Calculations with PBEsol in CP2K are carried out on 13 crystals that contain oxygen, one at a time, to find one with an effective electron mass of 2.0 mₑ, within 0.1 mₑ. The atomic positions and cell parameters were fixed at the result of a preceding relaxation with r2SCAN. The band gap of each candidate is known from earlier calculations and is listed below.

\begin{tabular}{lrr}
\hline
candidate & structure & band gap (eV) \\
\hline
LaYAl2O6 & P4/mmm & 2.97 \\
LaZrNO2 & I2\_12\_12\_1 & 2.12 \\
BaSn2PbO6 & Pmm2 & 0.80 \\
CaZnC2O6 & R-3 & 3.97 \\
LuAlO3 & R-3c & 3.22 \\
ZrHfSi2O8 & Cm & 4.44 \\
Lu2TaNbO8 & P2 & 3.50 \\
K3BrO & Pm-3m & 0.83 \\
SrGaBO4 & Pnma & 3.61 \\
BaSr2Sn3O9 & P4/mmm & 0.87 \\
Ta2O5 & Pbam & 2.99 \\
SrMgO2 & Cmcm & 3.46 \\
LaScAl2O6 & P-3m1 & 3.34 \\
\hline
\end{tabular}

In earlier results for crystals that contain oxygen, those with a larger band gap have mostly shown a larger effective electron mass. The search makes use of this relation when selecting candidates. The first candidate is SrMgO2, whose effective electron mass comes out as 0.3 mₑ. Being below the target, this result points to a crystal with a larger band gap. ZrHfSi2O8, whose band gap is 4.44 eV, gives 2.0 mₑ. This is the crystal that was sought, and the search concludes here.